## Tuning the volume per atom of Sr2BBrN2 (R-3m) through the biaxial strain in the (0001) plane

To find the biaxial strain in the (0001) plane at which Sr2BBrN2 (R-3m) attains a volume per atom of 21.93 Å³, within 0.04 Å³, we performed a series of PET-OMat-S calculations with UPET 0.3.1. Since runs are possible only at -3, -2, -1 and 0 %, the answer is restricted to these values.

We began at -2 %, where the calculation yields 21.66 Å³. It is known that stretching a crystal usually gives it more volume. As the current result was too low, this pointed to 0 % as the next setting, and the run there gave 22.25 Å³. The straight line defined by the last two results crosses the target at approximately -1.1 %, so the next run was made at -1 %, the nearest available setting. It yields 21.95 Å³. The result is thus within the tolerance, and the search concluded after three runs in total.

The runs described above are summarized in the following table in the sequence in which they were made.

\begin{tabular}{lr}
\hline
strain (\%) & volume per atom (Å³) \\
\hline
-2 & 21.66 \\
0 & 22.25 \\
-1 & 21.95 \\
\hline
\end{tabular}